Among 13 crystals that contain arsenic, the aim was to find one with a maximum zone-centre phonon frequency without LO shift of 372.9 cm⁻¹ within 10.0 cm⁻¹. The maximum zone-centre phonon frequency without LO shift was calculated for one candidate at a time with LDA in CP2K 2026.2.

Previously calculated values of the mean nearest-neighbour distance for the candidates are summarised below.

```json
[
  {"candidate": "As2Se2O (P4/nmm)", "mean nearest-neighbour distance (Å)": 2.338},
  {"candidate": "Al4AsP3 (P3m1)", "mean nearest-neighbour distance (Å)": 2.365},
  {"candidate": "Cd2AsBr (P3m1)", "mean nearest-neighbour distance (Å)": 2.610},
  {"candidate": "Al4AsN3 (P-43m)", "mean nearest-neighbour distance (Å)": 1.992},
  {"candidate": "AlInAs2 (P-4m2)", "mean nearest-neighbour distance (Å)": 2.491},
  {"candidate": "InBAsP (Pmm2)", "mean nearest-neighbour distance (Å)": 2.182},
  {"candidate": "ScAlAs2 (P3m1)", "mean nearest-neighbour distance (Å)": 2.478},
  {"candidate": "Al2GaB2As5 (Imm2)", "mean nearest-neighbour distance (Å)": 2.265},
  {"candidate": "Al3SbAs2 (P3m1)", "mean nearest-neighbour distance (Å)": 2.470},
  {"candidate": "Cr2AsIBr2 (Pmm2)", "mean nearest-neighbour distance (Å)": 2.493},
  {"candidate": "AlIn4AsP4 (Imm2)", "mean nearest-neighbour distance (Å)": 2.491},
  {"candidate": "GaAlAs2 (P-4m2)", "mean nearest-neighbour distance (Å)": 2.435},
  {"candidate": "Ca2AsCl (P3m1)", "mean nearest-neighbour distance (Å)": 2.786}
]
```

Earlier results for crystals that contain arsenic had shown a tendency for those with a larger mean nearest-neighbour distance to have a lower maximum zone-centre phonon frequency without LO shift, and the search made use of this.

The search began with Al4AsN3, which gave 586.4 cm⁻¹. The value was above the target. A crystal with a larger mean nearest-neighbour distance, As2Se2O at 2.338 Å, was calculated next and yielded 438.9 cm⁻¹. According to a linear estimate, the target corresponded to a mean nearest-neighbour distance of about 2.493 Å. The next candidate was Cr2AsIBr2 (2.493 Å), which gave 267.2 cm⁻¹. From the last two results, a straight line indicated a mean nearest-neighbour distance of about 2.398 Å. Of the crystals not yet calculated, Al4AsP3 (2.365 Å) was closest and gave 459.9 cm⁻¹. Fitting a straight line to the last two points gave a mean nearest-neighbour distance of roughly 2.423 Å for the target. The candidate nearest to this, GaAlAs2 (2.435 Å), gave 376.4 cm⁻¹. This crystal was therefore the one sought, and the search ended.